At what pressure is the lattice parameter b of SiGeN2O (Cc) equal to 5.639 Å, within 0.008 Å? We answer with PET-OMat-S runs in UPET. The available settings are limited to 0, 2, 4 and 6 GPa.

A first run at 0 GPa yields 5.681 Å.

Because pressure usually shortens the lattice parameters, a result that is too high calls for 2 GPa next. It gives 5.636 Å. This is within the tolerance, and the search stops here, after two runs.